The goal is a volume per atom of 11.086 Å³ for Ga3AlN4 (P3m1), with a tolerance of 0.010 Å³. We vary the strain along [0001] under uniaxial stress and calculate each case with PBEsol in VASP. The choice is restricted. Runs are possible at -1.6, -0.8, 0, +0.8 and +1.6 %, and not at values in between.

We start at 0 %. The result is 11.139 Å³. Here the result is too high. Since stretching a crystal usually gives it more volume, we can tell where to look rather than guess. The next run uses -0.8 %, and it yields 11.085 Å³. That value is near enough to the target, so we stop after two runs.